### Tuning the uniaxial stress of AlInCu2O4 (C2/m) by strain along [010] under uniaxial stress

Goal: find the strain along [010] under uniaxial stress that brings the uniaxial stress of AlInCu2O4 (C2/m) to 2.82 GPa, give or take 0.30 GPa. Method: PET-MAD-S 1.6, code: UPET 0.3.1. Only -1.6, -0.8, +0.8 and +1.6 % are available as settings for a run.

Our first setting is −1.6 %. It gives −3.14 GPa. The value so far is too low. Since more stretching needs more tensile stress, the next setting to try is +0.8 %, which gives 1.38 GPa. The linear estimate from the two latest results is about +1.56 %. At +1.6 %, the nearest available setting, the result is 2.74 GPa. That is close enough to 2.82 GPa to count, so the search ends after three runs.

Below is the full list of runs, in the same order as they were made.

\begin{tabular}{lr}
\hline
strain (\%) & uniaxial stress (GPa) \\
\hline
-1.6 & -3.14 \\
0.8 & 1.38 \\
1.6 & 2.74 \\
\hline
\end{tabular}